### Screening crystals of space group R3 for a target band gap

Using PBE0 in VASP, we calculate the band gap of 9 crystals of space group R3 one by one until we find a band gap of 5.175 eV within 0.100 eV. The crystal structures had been relaxed with PBE before these calculations. As a guide we use the mean atomic mass, known for all candidates and listed below.

```
candidate  mean atomic mass (u)
Na3VH6O7                  14.00
LuFeBi2O6                 74.48
ScGaIn2O6                 44.03
Sc2AlInO6                 32.77
Na3NbH6O7                 16.47
Al3GaO6                   24.67
TaNbCu2O6                 49.69
LaYCr2O6                  42.78
Na3TaH6O7                 21.64
```

Among crystals of space group R3, a higher mean atomic mass has so far mostly gone with a smaller band gap. This guides the choice of the next candidate. The first candidate is Al3GaO6, and its band gap comes out as 7.125 eV. That is too high, so the next candidate has a higher mean atomic mass: TaNbCu2O6, with 49.69 u. It gives 2.310 eV. The linear estimate through the last two points is a mean atomic mass of about 34.80 u. We calculate Sc2AlInO6, whose mean atomic mass of 32.77 u is closest, and get 5.938 eV. Fitting a straight line to the last two results points to a mean atomic mass of about 36.33 u. The nearest candidate left is LaYCr2O6 with 42.78 u, and we find 5.191 eV. So this is the crystal we were looking for.